## Exercise: matching a formation energy within a set of crystals of three elements

Problem: which of 8 crystals of three elements has a formation energy of -1.0582 eV/atom, within 0.0400 eV/atom? The formation energy is calculated for one candidate at a time with r2SCAN in VASP.

For every candidate, the mean atomic mass is known in advance:

| candidate | mean atomic mass (u) |
|---|---|
| AlGa6Sb7 (Imm2) | 92.7 |
| AlInBi2 (P3m1) | 139.9 |
| ZrPdGe (half-Heusler) | 90.1 |
| CdSiPb (P6_3/mmc) | 115.9 |
| GdInN2 (R-3m) | 75.0 |
| Ag2AuSn (F-43m) | 132.9 |
| Mg3SeS2 (Imm2) | 36.0 |
| NbBrN (Pmn2_1) | 62.3 |

Earlier results for crystals of three elements show that those with a higher mean atomic mass mostly have a higher formation energy. This guides the choice of the next candidate.

Starting with AlGa6Sb7, the calculation gives a formation energy of -0.2332 eV/atom. To bring the value down, NbBrN is calculated (mean atomic mass 62.3 u, lower): -1.0402 eV/atom. That result matches the target of -1.0582 eV/atom, and the search stops after two runs.